The density of states near the Fermi level of MoP2 (Cmc2_1) is to be brought to 0.213 states/eV per atom (tolerance 0.003 states/eV per atom) by varying the thickness of a film with (010) faces. Each run uses r2SCAN in VASP 6.6.1. Only the following settings are open for runs: 5.6, 11.1, 16.7 and 22.3 Å.

First run at 22.3 Å: 0.195 states/eV per atom. The starting setting was the end of the available range, and its value was too low. The search can move in one direction only. Next: 16.7 Å, giving 0.213 states/eV per atom. That meets the target 0.213 states/eV per atom within tolerance. Search stopped after two runs.